Here the task is to pick, out of 9 crystals of space group I4_1/amd, one whose maximum zone-centre phonon frequency without LO shift is 935.04 cm⁻¹, within 20.00 cm⁻¹. Each candidate is run separately with PET-OMat-S+D3(BJ) in UPET. The table below lists the volume per atom of each candidate, as known from earlier calculations.

```
candidate  volume per atom (Å³)
YAlN2                      11.7
YInN2                      13.6
YGaN2                      12.3
YScN2                      12.9
Li3InN2                    11.1
LaAsO4                     15.1
LuVS4                      22.5
Li3GaN2                    10.9
TiO2                       11.5
```

For crystals of space group I4_1/amd, earlier results suggest that a larger volume per atom usually comes with a lower maximum zone-centre phonon frequency without LO shift, so the choice follows that trend. The first candidate is YInN2, and its maximum zone-centre phonon frequency without LO shift comes out as 498.41 cm⁻¹. Too low. Moving to a smaller volume per atom, the next candidate is Li3GaN2 at 10.9 Å³, giving 964.20 cm⁻¹. Drawing a straight line through the last two points, the target sits near a volume per atom of 11.1 Å³. The closest remaining candidate is Li3InN2 at 11.1 Å³, which gives 947.80 cm⁻¹. With that, the search is over, since this crystal meets the target within tolerance.